For W3MoSe8 (Imm2), the aim is a minimum direct gap of 1.169 eV, within 0.010 eV, and the biaxial strain in the (010) plane needed for it is sought through calculations with PBE in CP2K. Prior to the calculations, PBE+D3(BJ) was used to relax the crystal structures. Runs could be performed at -2.25, -1.5, -0.75 and 0 % and at no other settings.

The first run, at −1.5 %, gives 1.092 eV. A second run at 0 % is needed, because the value is too low and one run does not reveal which way to move. It gives 1.195 eV. With the target bracketed by the runs at −1.5 % and 0 %, the next choice is −0.75 %. It gives 1.137 eV. Between −0.75 % and 0 %, which are neighbours among the available settings, the target of 1.169 eV is crossed, yet both results miss the tolerance. Of these, 0 % comes closest at 1.195 eV. Linear interpolation places the target near −0.34 %.